Tuning the strain normal to the plane of Cd2SeS (R-3m) by biaxial strain in the (0001) plane

For Cd2SeS (R-3m), we need the biaxial strain in the (0001) plane at which its strain normal to the plane comes to −0.7 % within 0.1 %. We find it with PBE runs in Quantum ESPRESSO 7.5. Runs can only be done at -1.6, -0.8, +0.8 and +1.6 %.

The first run, at −1.6 %, gives 1.4 %. The value so far is too high. Since a crystal that is stretched in a plane usually gets thinner across it, the next run uses −0.8 %, which gives 0.7 %. Next, a linear estimate: about +0.80 %. The nearest available setting is +0.8 %, and it gives −0.7 %. The target of −0.7 % is thus met within the tolerance after three runs.

Each of the runs just described is listed below, in the order in which it was made.

| strain (%) | normal strain (%) |
|---|---|
| −1.6 | 1.4 |
| −0.8 | 0.7 |
| 0.8 | −0.7 |